Question: what thickness of a hydrogen-capped film with (111) faces gives Si (diamond) an electron affinity of 3.87 eV, within 0.01 eV? Runs at several settings with PBEsol in Quantum ESPRESSO 7.5 answer it. The calculations are limited to 9.4, 12.6, 15.7 and 18.8 Å, and no other settings are possible.

A first calculation at 9.4 Å gives 3.79 eV. Next run: 15.7 Å, which gives 3.93 eV. It was chosen because the first run used a setting at one end of the range and gave too low a value, so all remaining candidates lie on one side. The target lies between the results at 9.4 Å and 15.7 Å, so the next run is at 12.6 Å, between them. It gives 3.87 eV. The result falls within the tolerance. No further runs are needed.